Matching a wanted change in volume per atom within silver-doped crystals that contain selenium

Which of 16 silver-doped crystals that contain selenium has a change in volume per atom of -0.5 %, within 0.1 %? We calculate the change in volume per atom one candidate at a time with r2SCAN in the unnamed plane-wave code. Earlier calculations give the distance to the site's neighbours of each candidate:

| candidate | crystal structure | defect | mean distance to neighbours (Å) |
|---|---|---|---|
| Zn4CdTe4Se | Imm2 | Ag-doped, cell of 50 atoms | 2.70 |
| Cd3Hg3Te4Se2 | Cm | Ag-doped, cell of 24 atoms | 2.74 |
| BeSe | zinc blende | Ag-doped, cell of 54 atoms | 2.50 |
| CdCu2SnTe2Se2 | Fmm2 | Ag-doped, cell of 32 atoms | 2.70 |
| MgSe | zinc blende | Ag-doped, cell of 54 atoms | 2.64 |
| Zn2HgTe2Se | Cm | Ag-doped, +4.5% biaxial strain in the (10-10) plane, cell of 24 atoms | 2.70 |
| ZnSe | wurtzite | Ag-doped, cell of 36 atoms | 2.58 |
| CuBSe2 | I-42d | Ag-doped, cell of 40 atoms | 2.54 |
| MgCu3Se2S2 | P3m1 | Ag-doped, cell of 32 atoms | 2.48 |
| InCuSe2 | I-42d | Ag-doped, cell of 40 atoms | 2.63 |
| CdSe | rock salt | Ag-doped, cell of 32 atoms | 2.86 |
| Pb2SeS | P4/mmm | Ag-doped, cell of 32 atoms | 2.97 |
| AlCuSiSe4 | Ama2 | Ag-doped, cell of 42 atoms | 2.59 |
| Cu2ZnSnSe4 | I-4 | Ag-doped, cell of 32 atoms | 2.57 |
| MgZnSe2 | R3m | Ag-doped, cell of 28 atoms | 2.63 |
| MnGa2Se4 | I-4 | Ag-doped, cell of 35 atoms | 2.61 |

Among silver-doped crystals that contain selenium, a larger distance to the site's neighbours has mostly gone with a smaller change in volume per atom in earlier results, and the search uses this as a guide. Starting with Ag-doped CuBSe2, we obtain 1.4 %. To bring the value down, the next candidate has a larger distance to the site's neighbours. This is Ag-doped Cd3Hg3Te4Se2 at 2.74 Å, giving -1.2 %. Since the value is below the target, we turn to Ag-doped Zn4CdTe4Se, with a smaller distance to the site's neighbours of 2.70 Å. It returns -0.5 %. With this, the crystal that was looked for is found.